## A search for a given static permittivity among crystals that contain silicon

Which of 8 crystals that contain silicon has a static permittivity of 14.34, within 0.50? The static permittivity is calculated with PBEsol in Quantum ESPRESSO 7.5, one candidate at a time. Earlier calculations give the minimum direct gap of each candidate, listed in the table below.

```
candidate  structure  minimum direct gap (eV)
SiGeN2O         P2_1                    3.827
TiSi2O6           C2                    4.393
TiSi5N8        F-43m                    3.185
SiO2        P4_12_12                    5.587
SiGe3O8         Immm                    2.280
Hf2TiSiO8       Cmm2                    2.159
Si3SnO8         C2/m                    3.323
SiO2        P4_32_12                    5.585
```

To pick the next candidate, we use a trend seen in earlier results for crystals that contain silicon: a larger minimum direct gap mostly comes with a lower static permittivity. We start with TiSi2O6. Its static permittivity comes out as 5.60. The result is too low, so the search moves to a smaller minimum direct gap. For SiGeN2O, with 3.827 eV, the value is 6.86. Too low. A smaller minimum direct gap is needed, so Si3SnO8 (3.323 eV) is next, giving 13.81. The last two results, joined by a straight line, point to a minimum direct gap of about 3.285 eV. Of those left, TiSi5N8 with 3.185 eV is nearest. It yields 15.34. After four runs, the search stops without a match. The results so far and the rule behind the search say that the wanted crystal should have a minimum direct gap between 3.185 eV and 3.323 eV. None of the untried candidates falls in that range. The closest result was that of Si3SnO8, with 13.81.